# Finding a given defect formation energy among lithium vacancies

I looked for a crystal among 11 lithium vacancies with a defect formation energy of 0.9 eV within 0.2 eV, calculating one candidate at a time with r2SCAN in VASP.

Below is the outward shift of the neighbours of each candidate, taken from earlier calculations.

```
candidate  crystal structure                                      defect  mean outward shift of neighbours (Å)
Li2GePbS4              I-42m                Li vacancy, cell of 31 atoms                                  0.00
LiO                 P6_3/mmc  Li vacancy (site 1 of 2), cell of 31 atoms                                  0.08
LiPd7                  Fm-3m                Li vacancy, cell of 31 atoms                                 −0.02
Li3In                 I4/mmm  Li vacancy (site 2 of 2), cell of 31 atoms                                 −0.04
LiGaSiO4                C2/m                Li vacancy, cell of 27 atoms                                  0.06
LiAlAg2              Heusler                Li vacancy, cell of 31 atoms                                 −0.07
LiInTe2                I-42d                Li vacancy, cell of 31 atoms                                 −0.14
LiZn3               P6_3/mmc                Li vacancy, cell of 23 atoms                                 −0.04
LiMg2Pt              Heusler                Li vacancy, cell of 31 atoms                                 −0.10
LiPd2Ge              Heusler                Li vacancy, cell of 31 atoms                                 −0.04
LiIO3                   P6_3                Li vacancy, cell of 29 atoms                                  0.15
```

Among lithium vacancies, a larger outward shift of the neighbours has mostly gone with a higher defect formation energy in earlier results. That guided the choice here. For the Li vacancy in LiIO3, the first candidate, the result is 5.5 eV. That is too high, so the next candidate has a smaller outward shift of the neighbours: the Li vacancy in Li3In, at −0.04 Å. It gives 1.0 eV. This is the crystal I was looking for, so the search ends here.